The density of InFeAgPd (F-43m) is to be brought to 10.58 g/cm³, within 0.03 g/cm³. The required pressure is found by runs with PBEsol, done in Quantum ESPRESSO 7.5. Calculations can be carried out at 0, 2, 4 and 8 GPa, and at no other settings.

The starting point is 0 GPa. There, 10.06 g/cm³ is found. The present value is too low. The side to search is set by a known relation: pressure raises the density. Accordingly 4 GPa is used. It yields 10.33 g/cm³. The last two runs are joined by a straight line. It meets the target at about 7.7 GPa. At 8 GPa, the nearest setting, 10.58 g/cm³ is found. The result is close enough to 10.58 g/cm³, and the search is complete.

A summary of every run is given in the following table, in the order of calculation.

```
pressure (GPa)  density (g/cm³)
0                         10.06
4                         10.33
8                         10.58
```